Setting the volume per atom of ZnTe (zinc blende) by varying the biaxial strain in the (110) plane

Calculations with bond-order in LAMMPS are used to find the biaxial strain in the (110) plane at which the volume per atom of ZnTe (zinc blende) equals 27.00 Å³ within 0.02 Å³. The available settings are -1.5, -1, -0.5 and 0 %. No other setting can be run.

A first run at 0 % yields 27.39 Å³. It is known that stretching a crystal usually gives it more volume. Because the current value is too high, the next run used -0.5 % and obtained 27.25 Å³. A straight line through the last two runs reaches the target at about -1.39 %. The nearest available setting, -1.5 %, gives 26.99 Å³. Since the result is within the tolerance, the search ends.

For reference, the runs described so far are listed below in the order of their execution.

| strain (%) | volume per atom (Å³) |
|---|---|
| 0 | 27.39 |
| -0.5 | 27.25 |
| -1.5 | 26.99 |